Which of 13 crystals that contain molybdenum has a density of 8.35 g/cm³, within 0.20 g/cm³? The density is calculated for one candidate at a time with rev-vdW-DF2 in VASP.

For each candidate the mean atomic mass is known beforehand:

| candidate | structure | mean atomic mass (u) |
|---|---|---|
| MoSnTe2Se2 | P-6m2 | 104.63 |
| NbWMo2S8 | Pmm2 | 60.43 |
| MoTeO6 | Amm2 | 39.94 |
| HfMoTe2Se2 | P2/m | 114.60 |
| WMoTe4 | Pmn2_1 | 131.70 |
| WMo3Se8 | Pmm2 | 91.95 |
| Mo2P3 | P-6m2 | 56.96 |
| W3MoSe3S5 | P3m1 | 87.06 |
| MoO3 | Cmcm | 35.99 |
| TaMo3Se8 | Imm2 | 91.71 |
| ReMoTe2Se2 | P3m1 | 115.88 |
| W3MoTe4Se4 | Cm | 122.81 |
| MoSiH4N2 | Amm2 | 19.51 |

Among crystals that contain molybdenum, a higher mean atomic mass has mostly gone with a higher density in earlier results. The choice of candidates follows this rule. The first candidate, W3MoTe4Se4, gives a density of 8.76 g/cm³. The value is too high. HfMoTe2Se2 is calculated next, because its mean atomic mass of 114.60 u is lower. The result is 7.79 g/cm³. A straight line through the last two results puts the target at a mean atomic mass of about 119.34 u. Of those left, ReMoTe2Se2 comes nearest (115.88 u) and gives 8.54 g/cm³. The search ends here, as this crystal fulfils the requirement.